Among 10 crystals that contain calcium, we look for an effective hole mass of 0.25 mₑ. A deviation of up to 0.04 mₑ is accepted. Candidates are calculated one by one with PBEsol, using Quantum ESPRESSO.

The table lists the band gap for each candidate. These values come from earlier calculations.

```
candidate,band gap (eV)
CaLi2PbO4 (I-42m),1.635
CaZr2PbO6 (Amm2),3.213
BaCaMg4As4 (P2/m),1.033
SrCaO4 (I422),2.590
CaSc2ZrO6 (R32),3.158
CaZn2As2 (P-3m1),0.447
Sr2CaSe3 (P-3m1),1.960
Ca2Zn2SO3 (Pmm2),1.265
CaZrAl2O6 (P4/mmm),1.768
Ca6As2PI3 (C2/m),1.401
```

We use a trend from earlier results. In crystals that contain calcium, the effective hole mass is mostly larger when the band gap is larger.

The search begins with SrCaO4, which gives 1.14 mₑ. This is too high. So the next crystal should have a smaller band gap. We take CaZrAl2O6, with band gap 1.768 eV. It gives 0.77 mₑ. A straight line through the last two results puts the target at a band gap of about 0.613 eV. Of the remaining candidates, CaZn2As2 comes nearest (0.447 eV). It gives 0.14 mₑ. The result is below the target. Next: a crystal with a larger band gap, namely BaCaMg4As4 (1.033 eV). Result: 0.25 mₑ. This is the crystal we wanted. It took four runs.